At which strain along [1-100] under uniaxial stress does NbSbTe4 (P-6m2) reach a density of 7.25 g/cm³, within 0.01 g/cm³? This is answered with PBE+D3(BJ) calculations in the unnamed code. Only the settings -1.2, 0, +1.2 and +2.4 % are available for calculation.

Run 1 is at −1.2 % and gives 7.29 g/cm³. The search has so far given a value that is too high. We used the fact that stretching a crystal usually lowers its density to choose the next setting. That setting is 0 %. The result is 7.24 g/cm³.

The target is met within the tolerance. The search ends with this run. Interpolation between the runs puts exactly 7.25 g/cm³ at about −0.24 %.